This search looks for a density of 3.986 g/cm³, within 0.200 g/cm³, among 10 crystals that contain nickel. Each candidate is calculated in turn with SCAN in VASP. The table below lists the known mean atomic mass of each candidate.

```
candidate    structure  mean atomic mass (u)
NiCu2Ag          P-3m1                 73.41
Hf4NiPt3Ge4        R3m                137.37
LiAl2Ni        Heusler                 29.90
V2NiRuSi2          R3m                 52.97
TaAl2Ni         I4/mmm                 73.40
Ni2SbAs          P-6m2                 78.52
NiAuPdSn          P3m1                120.20
NiRuSi4           R-3m                 45.35
NbAl5Ni4        P4/mmm                 46.26
Ni2SiGe        Heusler                 54.53
```

In earlier results for crystals that contain nickel, a higher mean atomic mass usually accompanies a higher density. Candidates are chosen with this in mind.

1. Our first candidate, NiCu2Ag, yields 9.669 g/cm³.
2. The value lies above the target, so we move to a lower mean atomic mass. LiAl2Ni has 29.90 u and gives 4.024 g/cm³.

With this result inside the tolerance, the search identifies this crystal and stops.